Tuning the volume per atom of Sc2GeTe3Se (Imm2) through the strain along [010] under uniaxial stress

Using r2SCAN in GPAW 26.7.0, we look for the strain along [010] under uniaxial stress that brings the volume per atom of Sc2GeTe3Se (Imm2) to 28.059 Å³, within 0.040 Å³. What we have to work with is a fixed set of settings, namely -1.6, -0.8, 0, +0.8 and +1.6 %.

The first run is at −1.6 %, and it comes out at 27.476 Å³. What we have so far is too low. Physics helps here: stretching a crystal usually gives it more volume. Following that, the next setting is −0.8 %, and it gives 27.685 Å³. Drawing a straight line through the last two points puts the target near +0.63 %, so we go to +0.8 %, the closest available setting, and get 28.074 Å³. That result is within the tolerance, and the search ends.